# Selection among films that contain tellurium by ionisation energy

The search covers 11 films that contain tellurium. Its aim is an ionisation energy of 5.667 eV, within 0.030 eV. Each step is one calculation with PBEsol in the unnamed plane-wave code.

The table below lists one value per candidate. That value is the band gap, taken from earlier calculations.

```json
[
  {"candidate": "LiTa2AgTe6(010)", "crystal structure": "C2/m", "film": "3.7 Å", "band gap (eV)": 0.51},
  {"candidate": "ZnHg4Te4Se(11-20)", "crystal structure": "R3m", "film": "4.5 Å", "band gap (eV)": 1.39},
  {"candidate": "Zn5Te2S3(100)", "crystal structure": "C2", "film": "13.4 Å", "band gap (eV)": 1.20},
  {"candidate": "GeBi2Te2Se2(10-11)", "crystal structure": "R-3m", "film": "3.6 Å", "band gap (eV)": 0.30},
  {"candidate": "Mg2Zn4Te3S3(010)", "crystal structure": "Cm", "film": "12.4 Å", "band gap (eV)": 1.77},
  {"candidate": "MgZn4Te5(11-20)", "crystal structure": "R3m", "film": "6.5 Å", "band gap (eV)": 1.58},
  {"candidate": "CdPb3Te4(11-20)", "crystal structure": "R-3m", "film": "4.5 Å", "band gap (eV)": 1.13},
  {"candidate": "Cd2TeSe(110)", "crystal structure": "–", "film": "9 Å, Se at the surface", "band gap (eV)": 1.16},
  {"candidate": "Zn5TeSe4(100)", "crystal structure": "I-4m2", "film": "8.1 Å", "band gap (eV)": 1.60},
  {"candidate": "Mg2TeS(11-20)", "crystal structure": "P3m1", "film": "10.7 Å", "band gap (eV)": 2.37},
  {"candidate": "BaMo3Te3(0001)", "crystal structure": "P6_3/m", "film": "4.6 Å", "band gap (eV)": 0.77}
]
```

The choice of candidate follows a rule for films that contain tellurium. In earlier results, a larger band gap mostly came with a higher ionisation energy. First, LiTa2AgTe6(010) is calculated. It gives 5.352 eV. The value is too low. The search moves to a larger band gap. For CdPb3Te4(11-20), with 1.13 eV, the result is 4.928 eV. The result for CdPb3Te4(11-20) moved away from the target. This runs against the rule of thumb. So the band gap is not all that counts. The search goes on. A result that is too low calls for a larger band gap. The candidate Mg2TeS(11-20) has 2.37 eV. It yields 5.659 eV. With this result the search is complete after three runs. This crystal is the answer.